Candidates: 9 crystals that contain aluminium. Target volume per atom: 14.16 Å³, within 0.30 Å³. Method: PET-OMat-S in UPET, one candidate at a time.

Below, each candidate appears with its known mean atomic mass.

```
candidate           mean atomic mass (u)
HfAlN2 (P-3m1)                     58.37
VAl3 (I4/mmm)                      32.97
ScTa2AlO8 (P2)                     46.82
Al3BN4 (P-43m)                     18.47
TmAl3 (Cu3Au type)                 62.47
TaNbAl4Co6 (Pmm2)                  61.28
AlCu12Sn3 (P-6m2)                  71.60
AlGaIn4Sb4As2 (Cm)                 99.41
Mn6AlSn (P-6m2)                    59.42
```

Earlier results for crystals that contain aluminium show a trend. Those with a higher mean atomic mass mostly have a larger volume per atom. This guides the choice.

AlGaIn4Sb4As2 is calculated first. It gives 31.83 Å³. Too high. ScTa2AlO8, with a lower mean atomic mass of 46.82 u, comes next. It yields 11.14 Å³. Linear estimate for the mean atomic mass: about 54.50 u. Nearest remaining candidate: HfAlN2, at 58.37 u. Result: 10.41 Å³. Against expectation, HfAlN2 moved the result away from the target. The mean atomic mass does not explain everything. To raise the result, we choose AlCu12Sn3, whose mean atomic mass of 71.60 u is higher. The calculation gives 13.95 Å³. This crystal meets the target of 14.16 Å³. The search stops.